## Setting the volume per atom of GdScO3 (Pnma) through the choice of biaxial strain in the (001) plane

At which biaxial strain in the (001) plane does the volume per atom of GdScO3 (Pnma) reach 12.943 Å³, within 0.020 Å³? PBE calculations in VASP answer this. Calculations are limited to the settings 0, +1, +2 and +3 %.

Starting point: 0 %, giving 12.799 Å³. The value so far is too low. Since stretching a crystal usually gives it more volume, the next setting is +1 %, which gives 12.954 Å³. The result is close enough to 12.943 Å³, and the search ends here. Interpolation between runs puts the exact value of 12.943 Å³ at about +0.93 %.